### Finding the strain along a shortest lattice vector under uniaxial stress that gives As4P3Br3 (single layer) a desired minimum direct gap

For As4P3Br3 (single layer), the strain along a shortest lattice vector under uniaxial stress is sought at which its minimum direct gap comes to 1.146 eV, within 0.020 eV, by means of PBE calculations performed with GPAW. Calculations are available only at -2.4, -1.2, 0, +1.2 and +2.4 %, so the answer can be given only in terms of these settings.

At 0 %, the initial run produces 0.938 eV. The value lies below the target, but one run alone cannot show which way to go, and a second run at +2.4 % therefore follows. It gives 0.762 eV.

A straight line through the last two runs reaches the target at about -2.8 %. The nearest available setting is -2.4 %, which gives 1.136 eV. The result is thus within the tolerance, which concludes the search after three runs.